**Screening of crystals that contain silicon for a target bulk modulus**

It is to be found which of 8 crystals that contain silicon reaches a bulk modulus of 69 GPa to within 4 GPa. For this, PBE calculations in CP2K are run on one candidate at a time. For each candidate, the formation energy has been determined in earlier calculations. These values are collected in the table below.

```
candidate   structure  formation energy (eV/atom)
TiVSi2           Pmmm                     -0.4150
SiSn3C4         P-43m                      0.6663
Si5GeSn2         Pmm2                      0.1190
Si5Ge            P3m1                      0.0118
YPd2Si2        I4/mmm                     -0.9266
SiGe             Pmma                      0.0190
FeSi2        fluorite                     -0.1937
HfSiGeSnO8       Cmm2                     -2.1499
```

For crystals that contain silicon, it is known from earlier results that a higher formation energy mostly goes with a lower bulk modulus. Candidates are chosen with this in mind.

A first calculation was made for Si5Ge, giving 83 GPa.

Since the result was too high, Si5GeSn2 was chosen next for its higher formation energy of 0.1190 eV/atom. A value of 66 GPa was obtained.

The target of 69 GPa is met by this crystal, so the search is ended here.